Calculations with PBEsol in GPAW 26.7.0 are used to find the biaxial strain in the (001) plane that brings the mean nearest-neighbour distance of NbP (I4_1md) to 2.5239 Å, within 0.0007 Å. Calculations are available only at the following settings: -0.8, 0, +0.8 and +1.6 %.

At 0 %, the first run yields 2.5177 Å. The value so far is too low. Since stretching a crystal usually moves its atoms apart, the next run uses +0.8 %, which gives 2.5235 Å. With this value inside the tolerance, the search is complete after two runs.